Among 11 crystals that contain zinc, we look for a formation energy of -0.46 eV/atom within 0.04 eV/atom, running PBE calculations in VASP 6.6.1 for one candidate at a time.

Earlier calculations give the mean nearest-neighbour distance for each candidate, as the table lists.

```
candidate            mean nearest-neighbour distance (Å)
ZnHg3Se2S2 (I4/mmm)                               2.6708
LaZn2Si2 (Imm2)                                   2.6110
ZnCo2S4 (spinel)                                  2.2771
Zn3CdSe4 (Amm2)                                   2.5092
Zn3Pb5SeS7 (P3m1)                                 2.5917
ZnAl2O4 (Pnma)                                    1.8652
K2ZnSiSe4 (I-4)                                   2.5900
Zn3Hg2O5 (R3m)                                    2.0506
Li4Zn3CdP4 (P-43m)                                2.5040
CaZn2Cd3O6 (P3m1)                                 2.1164
LiY3Zn2Pd2 (R-3m)                                 2.7785
```

The choice follows a trend from earlier results for crystals that contain zinc: where the mean nearest-neighbour distance is larger, the formation energy is mostly higher.

1. First we calculate ZnHg3Se2S2 and obtain -0.09 eV/atom.
2. The last value lies above the target, so the next candidate needs a smaller mean nearest-neighbour distance. We choose Zn3CdSe4 (2.5092 Å), which gives -0.67 eV/atom.
3. A linear estimate from the last two results suggests a mean nearest-neighbour distance of roughly 2.5677 Å. The closest remaining candidate is K2ZnSiSe4, with 2.5900 Å, whose calculation yielded -0.88 eV/atom.
4. This time the rule of thumb fails: K2ZnSiSe4 moves the result away from the target. We keep in mind that mean nearest-neighbour distance is not all that counts and go on. To bring the value up, we take LaZn2Si2, a crystal with a larger mean nearest-neighbour distance of 2.6110 Å. The result is -0.37 eV/atom.
5. To bring the value down, we take Zn3Pb5SeS7, a crystal with a smaller mean nearest-neighbour distance of 2.5917 Å. The result is -0.48 eV/atom.

The result identifies this crystal as the one sought, which completes the search.